**The band gap of crystals that contain zinc and how to select by it**

Consider 10 crystals that contain zinc. Using r2SCANh in VASP, we calculate the band gap candidate by candidate until one reaches 3.24 eV within 0.10 eV. We start from structures that had already been relaxed with r2SCAN.

We begin with the mean atomic mass, already known for each candidate and collected in the table.

| candidate | mean atomic mass (u) |
|---|---|
| Mg2Zn2TeS3 (P3m1) | 50.4 |
| MgZnCdHgTe4 (Aem2) | 114.1 |
| LiZnSb (P6_3mc) | 64.7 |
| MgZn3O4 (P-4m2) | 35.6 |
| Zn3Cd2Se2S3 (R3m) | 67.5 |
| Zn2Sn2SbAs3 (C2) | 89.3 |
| Mg2Zn3Cd2HgTe8 (Cm) | 105.7 |
| NaZnP (P4/nmm) | 39.8 |
| MgZnO2 (Pmmn) | 30.4 |
| ZnHgTeS (R3m) | 106.4 |

Earlier results for crystals that contain zinc show that mean atomic mass and band gap mostly move in opposite directions, so that a higher mean atomic mass tends to go with a smaller value of band gap. We use this to guide the choice among the candidates.

1. We start with ZnHgTeS, for which the calculation gives 0.62 eV.
2. This is too low, so we turn to a crystal with a lower mean atomic mass: MgZnO2, whose mean atomic mass is 30.4 u. It gives 4.02 eV.
3. A straight line through the last two results puts the target at a mean atomic mass of about 47.8 u. Of the candidates left, Mg2Zn2TeS3 comes nearest with 50.4 u, and it gives 1.22 eV.
4. If the last two results are joined by a straight line, the target falls at a mean atomic mass of about 36.0 u. The remaining candidate closest to this is MgZn3O4, with 35.6 u, and we find 2.59 eV.

We now check whether any candidate remains worth computing. The results collected so far, interpreted through the rule that guided the search, indicate that the wanted crystal has a mean atomic mass between 30.4 u and 35.6 u. Among the untried candidates there is none with a mean atomic mass in that range, so the search for 3.24 eV ends here after four runs. The closest value we reached was 2.59 eV, belonging to MgZn3O4.